## Identification of a crystal with a specified elastic constant C13 among crystals that contain gold

Among 13 crystals that contain gold, one with an elastic constant C13 of 56.5 GPa, within 3.0 GPa, is sought. The elastic constant C13 is calculated for one candidate at a time at the MACE-MPA-0 level with MACE 0.3.16. Values of the volume per atom from earlier calculations are given below for all candidates.

\begin{tabular}{lrr}
\hline
candidate & structure & volume per atom (Å³) \\
\hline
Mg2ZnCdAgAu & P-6m2 & 18.9 \\
Au8SO3 & P-42m & 19.5 \\
AlCu5Au2 & I4/mmm & 13.8 \\
Th2AlAu3 & P-6m2 & 23.1 \\
Rb4AuRhC4 & P-3m1 & 26.7 \\
Cu2Ag2Au3Sn2 & P3m1 & 18.0 \\
NaAuBrCl & R3m & 30.6 \\
GaAuSe2 & P3m1 & 26.3 \\
AuPdSnBi & P3m1 & 23.5 \\
Sc3AuRu2 & P4/mmm & 17.6 \\
Au2SnBi & P-6m2 & 25.2 \\
NaAu3Se2 & P-3m1 & 27.8 \\
In2AuSn & P-6m2 & 25.1 \\
\hline
\end{tabular}

Candidates are selected on the basis that, for crystals that contain gold, earlier results mostly link a larger volume per atom with a lower elastic constant C13. The first candidate, Sc3AuRu2, yields an elastic constant C13 of 80.3 GPa. The value exceeds the target, so a candidate with a larger volume per atom is chosen. For Au8SO3 (19.5 Å³), 71.5 GPa is obtained. Taking a straight line through the preceding two results, a volume per atom near 22.7 Å³ is predicted. Among the remaining crystals, Th2AlAu3 (23.1 Å³) is nearest and yields 75.8 GPa. This result for Th2AlAu3 runs counter to the rule of thumb, so the volume per atom cannot be the sole determining factor. The search continues with the remaining candidates. As the result is too high, Au2SnBi is calculated next, its volume per atom of 25.2 Å³ being larger. It yields 56.6 GPa. A value of 56.6 GPa is obtained for Au2SnBi, which meets the target of 56.5 GPa, and the search is concluded after four runs.